To find out at which biaxial strain in the (001) plane the mean nearest-neighbour distance of ZnGeN2 (Pna2_1) equals 1.9217 Å within 0.0010 Å, a series of PBE+D3+U runs was made in VASP. Keep in mind that results exist only at 0, +1.5, +3 and +4.5 %.

Starting at 0 %, we get 1.8984 Å. So far the result is too low. We know that stretching a crystal usually moves its atoms apart, so the search moves to +3 %. That run gives 1.9220 Å. This lands within the tolerance around the target of 1.9217 Å, so no further runs are needed.